### Finding the share of Ga replaced by B at which ScAlGa2N4 (P3m1) reaches a wanted volume per atom

Question: for which share of Ga replaced by B is the volume per atom of ScAlGa2N4 (P3m1) equal to 11.875 Å³, within 0.100 Å³? I settle it with calculations at the r2SCAN level in the unnamed plane-wave code. Runs are only possible at 0, 16.7, 66.7, 83.3 and 100 %.

Starting at 66.7 %, I get 9.822 Å³. The value is below the target. To learn which direction raises it, I run a second point at 0 % and get 11.875 Å³. I am now within the tolerance of the target and stop after two runs.